Films with (11-20) faces screened for electron affinity

I used r2SCAN+rVV10 in the unnamed plane-wave code to find which of 12 films with (11-20) faces reaches an electron affinity of 1.0 eV. The tolerance was 0.1 eV, and each run covered one candidate. The structures were not relaxed with the method used here. That step was done with PBEsol. Each candidate's band gap is known from earlier calculations, as follows:

```
candidate          crystal structure                    film  band gap (eV)
CaFeSO(11-20)                 P6_3mc                   3.7 Å          1.076
Zn3Hg2TeS4(11-20)                  –  8 Å, Te at the surface          1.856
GaIn3AsN3(11-20)                P3m1                   5.4 Å          0.242
AlInAsP(11-20)                   R3m                   8.1 Å          1.573
Zn3Hg2SeS4(11-20)                  –  8 Å, Se at the surface          1.803
Al2GaSb3(11-20)                 P3m1                  10.9 Å          0.682
AlIn4As2P3(11-20)                R3m                   4.2 Å          2.023
GeSnPb3C3(11-20)                P3m1                   7.9 Å          0.407
CdHg4Te4Se(11-20)                R3m                   9.1 Å          0.984
La3YO6(11-20)                   P3m1                   7.7 Å          3.222
In3AsPN(11-20)                  P3m1                   4.0 Å          1.869
Zn3Hg2S5(11-20)                    –   8 Å, S at the surface          1.830
```

The choice was guided by earlier results for films with (11-20) faces. In those, a larger band gap mostly came with a smaller electron affinity.

Zn3Hg2TeS4(11-20) came first. Its electron affinity is 3.9 eV.

That is too high. So the next candidate has a larger band gap: La3YO6(11-20), at 3.222 eV. It gives 1.0 eV.

That settles it, after two runs in total.